Solution: choosing one of the crystals of space group R-3m by its Debye temperature

I search 12 crystals of space group R-3m for a Debye temperature of 237.2 K, allowing 10.0 K. One candidate at a time, I compute the Debye temperature with SevenNet-l3i5 in SevenNet 0.13.0. For each candidate I already know the mean nearest-neighbour distance from earlier calculations:

```
candidate    mean nearest-neighbour distance (Å)
GeSb2Te2Se2                                 2.90
BaPd4O8                                     2.12
LuTeF                                       2.67
Pb2SeS                                      3.04
Zr2CO                                       2.32
ScAuO2                                      2.09
Co3Ru4                                      2.59
Rh3Ge2Se2                                   2.49
LiAlO2                                      1.98
Hf8C5                                       2.27
Zr4HfN5                                     2.28
TiNbAl2Ru4                                  2.63
```

I choose using a trend from earlier results for crystals of space group R-3m: where the mean nearest-neighbour distance is larger, the Debye temperature is mostly lower.

1. My first choice is LiAlO2, which gives 854.8 K.
2. The result is above the target. Next I try GeSb2Te2Se2, whose mean nearest-neighbour distance is larger (2.90 Å), and obtain 156.1 K.
3. A straight line through the last two results puts the target at a mean nearest-neighbour distance of about 2.79 Å. Of the crystals left, LuTeF comes nearest (2.67 Å), and it gives 198.3 K.
4. The straight line through the last two results crosses the target at a mean nearest-neighbour distance of about 2.46 Å. I therefore calculate Rh3Ge2Se2 (2.49 Å), which gives 243.2 K.

With this I have found the crystal for the target of 237.2 K after four runs.